The candidates are 11 crystals that contain platinum. The goal is a maximum zone-centre phonon frequency without LO shift of 749 cm⁻¹, within 20 cm⁻¹. We calculate the maximum zone-centre phonon frequency without LO shift of one candidate after another, with PBEsol in VASP 6.6.1.

Each candidate has a known mean nearest-neighbour distance from earlier calculations. See the table.

| candidate | structure | mean nearest-neighbour distance (Å) |
|---|---|---|
| YCdPt | I4mm | 2.91 |
| AlPt | P2_13 | 2.60 |
| PtSnO4 | P2/m | 2.01 |
| Fe2PtSn | F-43m | 2.66 |
| LiGaAuPt | F-43m | 2.68 |
| CsRbPtCl6 | F-43m | 2.60 |
| Li8PtO6 | R-3 | 1.92 |
| Pt2Si | antifluorite | 2.46 |
| HgPtSi | half-Heusler | 2.65 |
| FeCo2Pt | Pmmm | 2.47 |
| AuPt | WC type | 2.78 |

We choose by mean nearest-neighbour distance. For crystals that contain platinum, a larger mean nearest-neighbour distance has mostly gone with a lower maximum zone-centre phonon frequency without LO shift.

1. The calculation for Fe2PtSn comes first. It gives a maximum zone-centre phonon frequency without LO shift of 205 cm⁻¹.
2. That is too low. So a crystal with a smaller mean nearest-neighbour distance is next: PtSnO4, with 2.01 Å. It gives 754 cm⁻¹.

This crystal fits. The search stops here.